Calculations with PBEsol in the unnamed code are used to find the biaxial strain in the (10-10) plane for which AlN (wurtzite) attains a mean nearest-neighbour distance of 1.884 Å, to within 0.001 Å. The settings considered here are restricted to -2.4, -1.6, -0.8 and 0 %.

An initial run is made at 0 % and results in 1.892 Å.

It is known that stretching a crystal usually moves its atoms apart. With the current value too high, the calculation was therefore repeated at -1.6 %, which yielded 1.877 Å.

From a straight line through the two most recent results, the target is expected at about -0.85 %. The run is made at -0.8 %, the nearest available setting, and gives 1.884 Å.

This lies within the tolerance, and the search was concluded after three runs.